# Thickness of a hydrogen-capped film with (111) faces as a means of setting the ionisation energy of Ge (diamond)

Using SIESTA at the PBEsol level, we search for the thickness of a hydrogen-capped film with (111) faces at which Ge (diamond) attains an ionisation energy of 4.550 eV, to within 0.010 eV. The search is restricted to the discrete settings 6.5, 9.8, 13.1 and 16.4 Å.

A first run is performed at 13.1 Å and gives 4.328 eV.

With the result too low and only one point available, the trend cannot be inferred, so we also calculate at 6.5 Å, obtaining 4.544 eV. The result agrees with 4.550 eV to within the tolerance, so the search ends here, after two runs in total.